Search over biaxial strain in the (0001) plane for a chosen mean nearest-neighbour distance of SiSn (R3m)

At which biaxial strain in the (0001) plane does the mean nearest-neighbour distance of SiSn (R3m) reach 2.616 Å, within 0.003 Å? I answer this with PBE calculations in CP2K 2026.2. In this workflow I am limited to the settings -3, -2, -1 and 0 %.

The run at -2 % comes first and gives 2.601 Å.
The value so far is too low. Since stretching a crystal usually moves its atoms apart, I moved to -1 %, which gave 2.618 Å.
That is within the tolerance, so the search stops here.